**Tuning the density of BaO (rock salt) by pressure**

At which pressure does BaO (rock salt) reach a density of 6.333 g/cm³, within 0.020 g/cm³? We answer this with PET-OMAD-S calculations in UPET 0.3.1. Any run has to use one of 0, 1.5, 3 and 6 GPa.

We start at 0 GPa and obtain 6.087 g/cm³.

So far the result is too low. Given that pressure raises the density, 3 GPa is the natural next step, and it gives 6.326 g/cm³. This lies within the tolerance of the target, so the search ends after two runs.